## Selecting from crystals with the zinc-blende structure by volume per atom

Here the question is which of 8 crystals with the zinc-blende structure reaches a volume per atom of 22.984 Å³, within 0.500 Å³. The candidates are calculated with PBEsol+D3 in GPAW, one at a time.

Each candidate's mean atomic mass is known in advance. The values are as follows.

```
candidate  mean atomic mass (u)
InN                       64.41
GaP                       50.35
ZnSe                      72.18
BeSe                      43.99
InAs                      94.87
GaN                       41.87
GaSb                      95.74
GaAs                      72.32
```

Earlier results for crystals with the zinc-blende structure show that those with a higher mean atomic mass mostly have a larger volume per atom, and this guides the choice of candidates.

We begin with InN. Its volume per atom comes out as 15.240 Å³.

Below the target: a higher mean atomic mass is needed, and InAs, at 94.87 u, gives 27.574 Å³.

Too high. GaAs, with a lower mean atomic mass of 72.32 u, comes next. It yields 22.635 Å³.

That is close enough to 22.984 Å³, and the search ends with this crystal.